This entry searches 11 crystals of three elements for one with an elastic constant C13 of 163.5 GPa, within 5.0 GPa. Candidates are calculated one by one with PET-OMat-S in UPET. Earlier calculations give the mean nearest-neighbour distance of each candidate:

| candidate | mean nearest-neighbour distance (Å) |
|---|---|
| FeNiSn2 (P6/mmm) | 2.6515 |
| Ti2SiN (R-3m) | 2.2430 |
| LiVTe2 (R-3m) | 2.8297 |
| MnHgTe2 (P-4m2) | 2.7736 |
| Mn4Ga5Ni (P4/mmm) | 2.6050 |
| YPbBi2 (P4/mmm) | 3.4256 |
| TiPtN2 (R-3m) | 2.1522 |
| Ti5Al10Mo (P4mm) | 2.7489 |
| Mn3RuSe8 (R-3) | 2.4113 |
| Fe2PdPt5 (I4/mmm) | 2.7584 |
| SrTiGa4 (P6/mmm) | 2.6895 |

For crystals of three elements, earlier results indicate that the elastic constant C13 is mostly lower where the mean nearest-neighbour distance is larger. The search uses this to decide which candidate to try.

The first candidate is Ti2SiN. Its elastic constant C13 is 129.3 GPa. The result is below the target. TiPtN2 has a smaller mean nearest-neighbour distance (2.1522 Å) and is tried next. It gives 164.5 GPa. That matches 163.5 GPa. Search done after two runs.